Goal: find which of 13 crystals that contain sulfur comes to a Debye temperature of 158 K, within 7 K. I ran MACE-MPA-0 in MACE, one candidate after another.

For each candidate the mean atomic mass is already known and given here.

```
candidate          mean atomic mass (u)
Sr3SiS (Imma)                     64.60
InSnPS6 (R3)                      50.76
YTiSO2 (P4/mmm)                   40.17
Pb4SeS3 (Pm-3m)                  125.49
CdCu2SnSe3S (Cm)                  78.40
MgZn4S5 (I-4)                     44.61
Ge4TeS3 (R3m)                     64.29
ZnHgS2 (P3m1)                     82.52
NbCu3S4 (P-43m)                   51.47
MgAlGa3CdS8 (R3m)                 44.95
CaCu2GeSe2S2 (C2)                 57.73
CdHgTeS (P-4m2)                  118.16
ZrSnS4 (Imma)                     56.36
```

For crystals that contain sulfur, earlier results point to a pattern: a higher mean atomic mass usually comes with a lower Debye temperature. That is what I went by here.

For NbCu3S4, the first one I calculated, the Debye temperature is 292 K.

That is too high, so next is a crystal with a higher mean atomic mass: ZnHgS2, with 82.52 u. It gives 220 K.

A straight line through the last two results puts the target at a mean atomic mass of about 109.26 u. The nearest candidate left is CdHgTeS (118.16 u), and it gives 153 K.

This crystal fits the target within the tolerance, and I stopped the search after three runs.